Finding a crystal with a given density of states near the Fermi level among crystals that contain platinum

Among 10 crystals that contain platinum, I look for one whose density of states near the Fermi level is 0.668 states/eV per atom within 0.030 states/eV per atom. Each candidate gets its own PBEsol calculation in FLEUR. I took the structures from an earlier relaxation with r2SCAN. I start from the known mean atomic mass of the candidates, listed here.

| candidate | structure | mean atomic mass (u) |
|---|---|---|
| TiAlPt2 | P4/mmm | 116.25 |
| TaPt5 | C2/m | 192.73 |
| CoPdPt2Si4 | Pm | 83.48 |
| AlPt3 | Cu3Au type | 153.06 |
| Ni3PtSi2Ge2 | Pm | 71.57 |
| Ni3PtSiGe3 | Pm | 77.14 |
| PtS | zinc blende | 113.57 |
| Al3Pt2 | P-3m1 | 94.22 |
| PtRhMo2 | Pmm2 | 122.47 |
| CdPt3 | Cu3Au type | 174.41 |

Earlier results for crystals that contain platinum show that those with a higher mean atomic mass mostly have a higher density of states near the Fermi level. I use this to choose the next candidate.

For CoPdPt2Si4, the first candidate, the density of states near the Fermi level comes out as 0.276 states/eV per atom. The result is below the target. Next is AlPt3, with a higher mean atomic mass of 153.06 u, which gives 0.669 states/eV per atom. With this crystal the search is complete after two runs.